The goal is a band gap of 0.902 eV, within 0.200 eV, among 11 crystals that contain gallium. We calculate candidates one by one with mBJ in VASP. We relax the crystal structures with PBEsol before these calculations. Below, each candidate comes with its known mean atomic mass.

```
candidate     structure  mean atomic mass (u)
AlGa4Sb5            I-4                    91
Ga3SbAsP           P3m1                    73
ScAl6GaN8          C2/m                    24
Lu2AlGaO6            Cm                    54
Rb2GaInSe4        I-42m                    84
AlGaO3              R32                    29
AlGaIn2O6         P-6m2                    42
GaSb        zinc blende                    96
LuGaO3              R3c                    59
AlGaSbP            P3m1                    62
GaInP2N4O2           P1                    33
```

Earlier results for crystals that contain gallium show that those with a higher mean atomic mass mostly have a smaller band gap. We use this to guide the choice.

1. We start with AlGaO3, which gives 5.961 eV.
2. Since the value is too high, we try AlGa4Sb5, which has a higher mean atomic mass (91 u). It gives 1.122 eV.
3. A straight line through the last two results puts the target at a mean atomic mass of about 94 u. Of the crystals left, GaSb comes nearest, with 96 u. It gives 0.892 eV.

This crystal matches the target of 0.902 eV, and the search ends.